Using UPET at the PET-MAD-S 1.6 level, we calculate the substitution energy of 10 point defects in crystals that contain aluminium one at a time until a value of 1.596 eV, within 0.080 eV, is found. The change in volume per atom of each candidate, known from earlier calculations, is listed below.

| candidate | crystal structure | defect | change in volume (%) |
|---|---|---|---|
| AlB2 | P6/mmm | Cu-doped, cell of 24 atoms | -0.2 |
| Ti4AlGa3 | Pmmm | Sn-doped, cell of 32 atoms | 1.7 |
| AlGa4Sb5 | R3m | Ge-doped, cell of 30 atoms | -1.6 |
| Ti2Al2Cu2PtIr | P-4m2 | Pb-doped, cell of 32 atoms | 2.4 |
| InAlSb2 | R3m | Sn-doped, cell of 28 atoms | 0.1 |
| Al2InBSb4 | R3m | Be-doped, cell of 32 atoms | 0.9 |
| BaAlSi | P-6m2 | Sr-doped, cell of 24 atoms | -1.1 |
| Al2GaP3 | C222 | Sn-doped, cell of 24 atoms | 1.8 |
| Al3Sb2P | Imm2 | Sn-doped, cell of 30 atoms | 2.5 |
| Al6SbAs4P | P3m1 | Si-doped, cell of 48 atoms | 0.1 |

Among point defects in crystals that contain aluminium, previous calculations show that a larger change in volume per atom generally accompanies a higher substitution energy. The selection is informed by this correlation.

The initial calculation, for Pb-doped Ti2Al2Cu2PtIr, returns a substitution energy of 2.126 eV. As this exceeds the target, a crystal with a smaller change in volume per atom is chosen next: Sn-doped Ti4AlGa3, with 1.7 %, which gives 0.625 eV. Since the result lies below the target, the next candidate should have a larger change in volume per atom. The choice is Sn-doped Al2GaP3 (1.8 %), giving 1.591 eV. Agreement with 1.596 eV is achieved within the tolerance, identifying this crystal as the one sought.